## Searching among crystals of three elements for a target mean nearest-neighbour distance

The aim is to find which of 11 crystals of three elements has a mean nearest-neighbour distance of 1.846 Å within 0.050 Å. Calculations with PBEsol in VASP treat the candidates one after the other. All candidates come with a known mean atomic mass, given in the following table.

\begin{tabular}{lrr}
\hline
candidate & structure & mean atomic mass (u) \\
\hline
GdLuTe2 & R-3m & 147 \\
Y2Br3N & Ibam & 72 \\
ZrSn3C4 & P-43m & 62 \\
Ti2NbN3 & Pmmn & 38 \\
KMgAs & P4/nmm & 46 \\
Y2Ga3N5 & R-3m & 46 \\
La6AlPb & P4/mmm & 133 \\
MgCo4O5 & I-4 & 34 \\
SiGeO4 & Pmn2\_1 & 27 \\
Mg4Se3S & P3m1 & 46 \\
Cs3SbBr6 & Fm-3m & 100 \\
\hline
\end{tabular}

For crystals of three elements, a higher mean atomic mass mostly goes with a larger mean nearest-neighbour distance in earlier results. We use this trend to choose the next candidate.

Our first calculation, for La6AlPb, gives 3.460 Å.

To bring the value down, we move to MgCo4O5, which has a lower mean atomic mass (34 u). Its result is 1.911 Å.

A straight line through the last two results puts the target at a mean atomic mass of about 30 u. Of the remaining candidates, SiGeO4 comes closest (27 u) and gives 1.814 Å.

With this result inside the tolerance, the search identifies this crystal and concludes after three runs.